Searching crystals that contain manganese for a specified degree of spin polarisation near the Fermi level

The task is to find which of 9 crystals that contain manganese has a degree of spin polarisation near the Fermi level of 36.0 %, within 2.0 %. The degree of spin polarisation near the Fermi level is calculated for one candidate at a time with r2SCAN+rVV10 in VASP. Before these calculations, all structures were relaxed with r2SCAN.

Known values of the mean atomic mass are available for all candidates and are given in the following table.

| candidate | mean atomic mass (u) |
|---|---|
| Mn5FeGe2 (Amm2) | 59.5 |
| Mn5FeSi2 (Amm2) | 48.3 |
| MnFePt6 (P4/mmm) | 160.2 |
| MnFeCo3Ni3 (P-4m2) | 58.0 |
| Mn5FeSn2 (Amm2) | 71.0 |
| Mn2AlCo4Ge (P4/mmm) | 55.7 |
| MnNiPdPt (P2/m) | 103.8 |
| MnIr (Cmmm) | 123.6 |
| MnCo3Ni (R3m) | 58.1 |

The selection relies on a trend seen in earlier results for crystals that contain manganese: a higher mean atomic mass mostly accompanies a lower degree of spin polarisation near the Fermi level.

The search begins with Mn5FeSn2, which gives 31.0 %.

With the value too low, the next choice is Mn5FeGe2, whose mean atomic mass of 59.5 u is lower. The calculation gives 26.4 %.

For Mn5FeGe2, the result departs from the target instead of approaching it. This indicates that the mean atomic mass does not account for everything. The search continues nonetheless. As the result lies below the target, Mn5FeSi2 is chosen next for its lower mean atomic mass of 48.3 u. It yields 35.0 %.

With this result the target of 36.0 % is met within the tolerance, and the search among the crystals ends here.